Si3Ge3N8 (R3): which strain along [0001] under uniaxial stress gives a density of 4.62 g/cm³, to within 0.01 g/cm³? Calculations with PBEsol in GPAW 26.7.0 should answer this. Only 0, +1.5, +3 and +4.5 % can be run, and nothing else is available.

First run at 0 %: 4.66 g/cm³.
As the value is too high and stretching a crystal usually lowers its density, the search moves to +3 %. This gives 4.58 g/cm³.
From a linear estimate the target lies at about +1.5 %. The run at +1.5 %, as near as is available, gives 4.62 g/cm³.
Inside the tolerance, so search finished. Total: three runs.